At which share of Co replaced by Ni does Co3RhRu (Cm) have a transverse speed of sound of 3.147 km/s? A deviation of up to 0.004 km/s is accepted. The search uses PET-OMat-S calculations run in UPET. No runs can be made at settings other than 0, 33.3, 66.7 and 100 %.

The first setting is 33.3 %. It yields 3.156 km/s.

The result lies above the target. The direction of change is not yet known. A second run follows at 100 %. It gives 3.129 km/s.

The last two results define a straight line. It meets the target near 56 %. The next run is at 66.7 %, the nearest available setting, and gives 3.145 km/s.

The target of 3.147 km/s is met within the tolerance. The search stops here.